Target elastic constant C13 among crystals of four elements

The aim is to find a crystal among 9 crystals of four elements whose elastic constant C13 is 149.42 GPa, accurate to 4.00 GPa. Candidates are run one at a time with SOGGA in VASP.

From previous calculations, the formation energy of each candidate is as follows.

\begin{tabular}{lrr}
\hline
candidate & structure & formation energy (eV/atom) \\
\hline
Hf2SiGeO8 & I-4m2 & -2.967 \\
Zn2BeSeS2 & I-4m2 & -0.763 \\
Al4SeC2S & I-4 & -0.409 \\
Zr2SiGeO8 & I-4m2 & -2.909 \\
In4SeC2S & I-4 & 0.214 \\
Mg2AlCuSe4 & I-42m & -0.823 \\
MgZn2SeS2 & I-4m2 & -0.896 \\
Mg2GaAgSe4 & I-42m & -0.752 \\
YSc2InN4 & P4/mmm & -1.374 \\
\hline
\end{tabular}

In earlier work on crystals of four elements, the elastic constant C13 has generally been lower where the formation energy is higher, so we pick candidates with that in mind.

The first candidate is Al4SeC2S, and its elastic constant C13 comes out as 89.70 GPa.

This is below the target, so we move to a crystal with a lower formation energy, namely YSc2InN4 (-1.374 eV/atom), which gives 107.09 GPa.

Too low, then, so we look for a lower formation energy and pick Zr2SiGeO8 (-2.909 eV/atom). The result is 147.11 GPa.

That matches the target of 149.42 GPa, and the search stops after three runs.